The aim is a pressure of -0.67 GPa for CdSe (zinc blende), within 0.05 GPa. The biaxial strain in the plane normal to [001] required is searched for with PBE in the unnamed code. No settings other than -3, -2.5, -2, -1.5, -1, -0.5, +0.5, +1, +1.5, +2, +2.5 and +3 % were considered in the runs.

The first calculation, at +1.5 %, results in -0.40 GPa. It is known that stretching a crystal lowers the pressure in it. As the current value is too high, +2.5 % is run next and gives -0.65 GPa. With this, the tolerance is satisfied. In total, two runs were made.